# LaIrSi3 (I4mm): choosing the biaxial strain in the (001) plane to reach a target strain normal to the plane

Using PW91 in SIESTA, we look for the biaxial strain in the (001) plane at which the strain normal to the plane of LaIrSi3 (I4mm) equals 1.37 % to within 0.20 %. We can run the calculation at -2, -1, +1 and +2 %, and at no other setting.

The search begins at +1 %, with a result of -0.75 %. The result so far is too low, and a crystal that is stretched in a plane usually gets thinner across it. On that basis the search continues with -2 %, which returns 1.50 %. This is within the tolerance, so the search ends here.